Here the goal is a band gap of 1.031 eV for ZnSiN2 (R3m), to within 0.050 eV, by adjusting the share of Zn replaced by Mg. I did the calculations with PBE+D3 in GPAW. The crystal structures come from a prior PBE+D3(BJ) relaxation. For this I'm restricted to runs at 0, 33.3, 66.7 and 100 %.

My first run was at 0 %, which gives 0.740 eV. A run at one limit of the range gave a value that is too low. The search can only move inward from there. Next comes 33.3 %, with a result of 1.046 eV. Since this is within the tolerance, I ended the search here. Between the runs, an interpolation puts exactly 1.031 eV at about 31.7 %.